**Searching crystals that contain cerium for a wanted shear modulus**

We're looking through 11 crystals that contain cerium for a shear modulus of 73.7 GPa, with a tolerance of 2.0 GPa. The shear modulus of each candidate is calculated with SevenNet-0 in SevenNet as we go. So we start from what earlier calculations give for the mean nearest-neighbour distance of each candidate:

| candidate | structure | mean nearest-neighbour distance (Å) |
|---|---|---|
| Ce2YO3 | P-3m1 | 2.45 |
| CeGeO4 | I4_1/a | 1.88 |
| Ce2AsO2 | I4/mmm | 2.52 |
| Ce2Ni5Cu5 | Amm2 | 2.53 |
| CeGd3O4 | Amm2 | 2.32 |
| LaCeB4C4 | P4/m | 1.79 |
| Ce2TeS2 | P-3m1 | 2.90 |
| Ba2CeRuO6 | Fm-3m | 2.24 |
| Ce2GdO3 | P-3m1 | 2.47 |
| LaCeCu2Sn2 | P-6m2 | 2.85 |
| LaCeCd3Pb3 | P-4m2 | 3.40 |

Because earlier results for crystals that contain cerium show a larger mean nearest-neighbour distance mostly paired with a lower shear modulus, the mean nearest-neighbour distance guides which candidate to try.

1. Our first calculation is for LaCeCd3Pb3, which comes to 16.4 GPa.
2. The result lies below the target. The next candidate therefore has a smaller mean nearest-neighbour distance, namely Ba2CeRuO6 at 2.24 Å, and gives 49.7 GPa.
3. Below the target. Next is LaCeB4C4, whose mean nearest-neighbour distance is smaller at 1.79 Å, giving 73.2 GPa.

Here we have it: this crystal is the one we wanted.